For AlInAs2 (P-4m2), the density should come to 4.566 g/cm³, within 0.005 g/cm³, and the task is to find the biaxial strain in the (001) plane that does this. Calculations are made with MACE-MPA-0 in MACE. For reference, the settings that can be run are -1.2, 0, +1.2 and +2.4 %. Values in between cannot be computed directly.

First run: at 0 %, the value is 4.598 g/cm³. So far the result is too high. It is known that stretching a crystal usually lowers its density. That points to +2.4 % as the next setting, and it gives 4.533 g/cm³. From the last two runs, a linear estimate gives +1.2 %. The closest setting available is +1.2 %, and it gives 4.564 g/cm³. With this result inside the tolerance, the search is complete after three runs.